### Finding a target density within crystals of space group Pm that contain carbon

Which of 8 crystals of space group Pm that contain carbon has a density of 8.2 g/cm³, within 0.2 g/cm³? Candidates are calculated one by one with PBE in GPAW. Known in advance, the mean atomic mass of each candidate is listed below:

```
candidate  mean atomic mass (u)
GePb3C2                  119.71
GeC                       42.32
Si3Sn5C4                  60.49
Si3Pb5C4                  97.36
Si3Ge5C4                  41.29
TaNb4C2N3                 61.86
WSiC2                     58.99
Si7C                      26.08
```

In earlier results on crystals of space group Pm that contain carbon, mean atomic masses and densities mostly rise together: a higher mean atomic mass, a higher density. That guides the choice.

Starting with GeC gives 5.6 g/cm³.

Too low. A crystal with a higher mean atomic mass comes next: TaNb4C2N3, at 61.86 u. It gives 9.2 g/cm³.

Linear estimate from the last two results: a mean atomic mass near 56.43 u. Of the remaining candidates, WSiC2, at 58.99 u, comes nearest. Result: 8.3 g/cm³.

With this result, the crystal sought is identified.